Which of these 10 films that contain tin reaches a band gap of 1.6 eV, within 0.1 eV? We find out by running PBEsol in Quantum ESPRESSO on one candidate after another.

Here is the mean nearest-neighbour distance for each candidate, taken from earlier calculations.

\begin{tabular}{lrrr}
\hline
candidate & crystal structure & film & mean nearest-neighbour distance (Å) \\
\hline
HfSnO4(010) & P2\_1/c & 4.8 Å & 1.9756 \\
CuAuSn2(010) & Imm2 & 10.5 Å & 2.6315 \\
Si6SnC(11-20) & R3m & 3.7 Å & 2.1218 \\
SrMoSnO6(11-20) & P312 & 5.3 Å & 1.9184 \\
CuAgSn(001) & – & 13 Å, Sn at the surface & 2.6919 \\
MnNi2Sn(110) & Heusler & 6.3 Å & 2.5118 \\
ZnCo2Sn(110) & P4/mmm & 6.4 Å & 2.4889 \\
Sr2TiSnO6(100) & I4/m & 11.2 Å & 2.0427 \\
GeSnO4(010) & Cmmm & 13.1 Å & 1.9320 \\
GaMo6Sn(0001) & – & 9 Å, Ga at the surface & 2.6457 \\
\hline
\end{tabular}

Among films that contain tin, a larger mean nearest-neighbour distance mostly goes with a smaller band gap, according to earlier results. That helps us pick the next candidate.

We begin with GeSnO4(010), which gives 1.0 eV. Too low, so we move to a smaller mean nearest-neighbour distance and try SrMoSnO6(11-20) (1.9184 Å), which gives 1.6 eV. That matches 1.6 eV within the tolerance, so this crystal is our answer.